At which share of Sn replaced by Ge does SnO2 (Pbcn) have a lattice parameter b of 5.7512 Å, within 0.0200 Å? To be answered by rev-vdW-DF2 calculations in CP2K. Runs are available only at 0, 25, 50, 75 and 100 %.

At 0 %: 5.8443 Å. Result of the first run is above the target. That run already sat at the limit of the range, so the search can only move one way. 25 % gives 5.7430 Å.

That meets the tolerance. No further runs needed. Exactly 5.7512 Å would lie near 23.0 %, interpolating between the runs.